We looked for a crystal among 12 crystals that contain phosphorus whose transverse speed of sound is 3.427 km/s, within 0.100 km/s, calculating one candidate at a time using GFN1-xTB in tblite 0.8.0. The mean nearest-neighbour distance of each candidate is known from earlier calculations and listed below.

| candidate | mean nearest-neighbour distance (Å) |
|---|---|
| Ga2In3AsP4 (R3m) | 2.50 |
| Al5GaAs3P3 (P3m1) | 2.40 |
| Al5As2P3 (Imm2) | 2.39 |
| Ga5As4P (I-4m2) | 2.48 |
| B3AsP2 (Cmc2_1) | 1.99 |
| Al4InP5 (R3m) | 2.41 |
| Al7GaP8 (Pm) | 2.40 |
| Al2AsP (P-3m1) | 2.55 |
| B5P3N2 (R3m) | 1.75 |
| Al2Ga5As6P (R3m) | 2.46 |
| AlGa2BiP4 (Pm) | 2.44 |
| AlGa3SbP3 (R3m) | 2.44 |

Within crystals that contain phosphorus, the mean nearest-neighbour distance and the transverse speed of sound have mostly moved in opposite directions in earlier results: a larger mean nearest-neighbour distance, a lower transverse speed of sound. That helps decide where to look. The first candidate is Al7GaP8, whose transverse speed of sound comes out at 3.900 km/s. Too high, so we looked for a larger mean nearest-neighbour distance. The choice is Ga5As4P, whose mean nearest-neighbour distance is 2.48 Å, and the result is 2.509 km/s. Since the value is too low, the next candidate should have a smaller mean nearest-neighbour distance. That is Al4InP5, at 2.41 Å, and it yields 3.444 km/s. This crystal meets the target of 3.427 km/s and is the one we wanted. The search took three runs.